## Screening crystals that contain oxygen for a specified density

This section searches 11 crystals that contain oxygen for a density of 5.8 g/cm³, with a tolerance of 0.2 g/cm³. We compute the density of one candidate after another with AM05 in VASP 6.6.1.

The following table lists the mean atomic mass of each candidate, which is known beforehand.

```
candidate          structure  mean atomic mass (u)
Na2VBiO6                  R3                  40.2
NbSnPb2O6             P4/mmm                  72.2
TiIrW2O8                Cmm2                  61.3
NbInPb2O6               Amm2                  71.8
Ir3RuO8                  R-3                  67.1
SrNbO3      cubic perovskite                  45.7
NaTaO3      cubic perovskite                  50.4
NbAlCO                  P3m1                  37.0
Lu2Y2O                P4/mmm                 108.8
BaZrTiSnO6              P4mm                  49.1
HfSiO4                  Cmmm                  45.1
```

Earlier calculations on crystals that contain oxygen reveal a trend: the crystals with a higher mean atomic mass mostly show a higher density as well. The search follows this trend.

The first candidate is NbSnPb2O6, and its density comes out as 8.8 g/cm³.

Too high a value calls for a lower mean atomic mass. With 40.2 u, Na2VBiO6 fits, and its calculation yields 5.1 g/cm³.

A straight line through the last two results puts the target at a mean atomic mass of about 46.3 u. Among the remaining candidates, SrNbO3 comes nearest (45.7 u), and it gives 5.8 g/cm³.

This crystal matches the target 5.8 g/cm³ and ends the search after three runs.